We look for a crystal with a formation energy of -1.13 eV/atom, within 0.03 eV/atom, among 15 crystals that contain tungsten. Candidates are calculated one at a time with PBE+D3(BJ), using VASP 6.6.1.

For each candidate, the volume per atom has been calculated before. These values are collected in the table below.

| candidate | structure | volume per atom (Å³) |
|---|---|---|
| Re2W2TeSe3S4 | Pm | 18.96 |
| WSnTeS3 | P3m1 | 21.11 |
| W2TeS3 | P3m1 | 18.90 |
| NbW3Se5S3 | Cm | 19.24 |
| W2TeSe3 | P-3m1 | 20.90 |
| Ta3WSe8 | Imm2 | 21.01 |
| W3SnTe5Se3 | Pm | 23.99 |
| TaNbW2Se7S | Pm | 20.23 |
| V3WS8 | Imm2 | 16.68 |
| TiWTe2S2 | P-6m2 | 20.58 |
| Re3WSe2S6 | P3m1 | 17.77 |
| NbWSeS3 | Cm | 18.40 |
| RuWO4 | P-6m2 | 11.65 |
| W3MoS8 | Pm | 17.69 |
| W3MoS8 | P-6m2 | 17.37 |

Among crystals that contain tungsten, a larger volume per atom has mostly gone together with a higher formation energy in earlier results, and the search uses this to choose the next candidate. We start with W2TeS3, which gives -0.68 eV/atom. That is too high. A candidate with a smaller volume per atom is needed, so V3WS8 (16.68 Å³) comes next and gives -0.97 eV/atom. The result is above the target. We therefore move to a crystal with a smaller volume per atom, namely RuWO4 (11.65 Å³), which gives -1.12 eV/atom. With this result, the search for a crystal near -1.13 eV/atom is complete.